The aim is to identify, among 17 crystals of space group P3m1, a crystal with a mean nearest-neighbour distance within 0.030 Å of 2.938 Å. The mean nearest-neighbour distance is obtained with PET-OMAD-S in UPET 0.3.1 for a single candidate at a time.

Each candidate is listed below with its mean atomic mass, a quantity already known:

| candidate | mean atomic mass (u) |
|---|---|
| Ti2AlW2C3 | 66 |
| TaWMo3N5 | 72 |
| ZrTa2MoC2 | 96 |
| SiSn2Pb | 118 |
| MoGeC2 | 48 |
| AlIn3N4 | 53 |
| TaWMo3As5 | 103 |
| MgCu2Te3 | 89 |
| HfMoCO | 76 |
| AuPdSiSb | 113 |
| Al4Sb3As | 69 |
| AlGaIn4Sb6 | 107 |
| MgZn2O3 | 34 |
| Zn6CdHgS8 | 60 |
| Pb4TeSe2S | 143 |
| MgZnHgTe3 | 112 |
| ScIn3N4 | 56 |

The choice follows a trend seen in earlier results for crystals of space group P3m1, in which a higher mean atomic mass mostly goes with a larger mean nearest-neighbour distance. Starting with TaWMo3N5, one obtains a mean nearest-neighbour distance of 2.163 Å. This is too low, so a crystal with a higher mean atomic mass is taken next: Pb4TeSe2S, whose mean atomic mass is 143 u. It gives 2.934 Å. The search thus ends with this crystal, whose value matches the target of 2.938 Å within the tolerance.